### The mean nearest-neighbour distance of SiO2 (Fd-3m) and the biaxial strain in the (111) plane that delivers it

Our target is a mean nearest-neighbour distance of 1.6066 Å for SiO2 (Fd-3m), within 0.0006 Å, and the setting to vary is the biaxial strain in the (111) plane. Each run is a PBEsol calculation in VASP. Any answer has to come from a short list, since runs are available at -1, -0.5, 0, +0.5 and +1 % and nowhere in between.

The first run, at 0 %, gives 1.6100 Å.
Because stretching a crystal usually moves its atoms apart, a value that is too high points towards -0.5 %. Running that setting yields 1.6064 Å.
That lies within the tolerance, and no further runs are needed.
Exactly 1.6066 Å would come at roughly -0.472 %, to judge by interpolating between the runs.